Exercise: at which biaxial strain in the (0001) plane does the density of Al2O3 (R-3c) reach 3.96 g/cm³, within 0.01 g/cm³? We answer this with calculations using PBE in the unnamed plane-wave code. Only the following settings can be computed: -1.5, -0.75, 0, +0.75 and +1.5 %.

First, a run at +0.75 %. This gives 3.82 g/cm³.

We have a value that is too low. It is known that stretching a crystal usually lowers its density. This points to -0.75 % as the next setting. That run gives 3.91 g/cm³.

By a linear estimate, the target is reached at about -1.58 %. We take -1.5 %, the nearest setting. The run gives 3.96 g/cm³.

This is within the tolerance, so the search ends.